I am searching for the thickness of a film with (010) faces that brings the density of states near the Fermi level of Hf4CN (Cmmm) to 0.55 states/eV per atom, within 0.02 states/eV per atom. Each run is an r2SCAN calculation in VASP 6.6.1. Runs are possible at 3.8, 7.5, 11.3 and 15.1 Å and at no other setting.

Run 1 at 11.3 Å: 0.64 states/eV per atom.

That is too high, and one run does not tell me which way to go, so I made a second run at 7.5 Å. It gives 0.72 states/eV per atom.

Wrong direction. Next is 15.1 Å, on the other side, which gives 0.54 states/eV per atom.

That matches 0.55 states/eV per atom within tolerance. Done.

Below is each run I described above, listed in the order of running.

<table>
<tr><th>thickness (Å)</th><th>DOS within 0.2 eV of the Fermi level (states/eV per atom)</th></tr>
<tr><td>11.3</td><td>0.64</td></tr>
<tr><td>7.5</td><td>0.72</td></tr>
<tr><td>15.1</td><td>0.54</td></tr>
</table>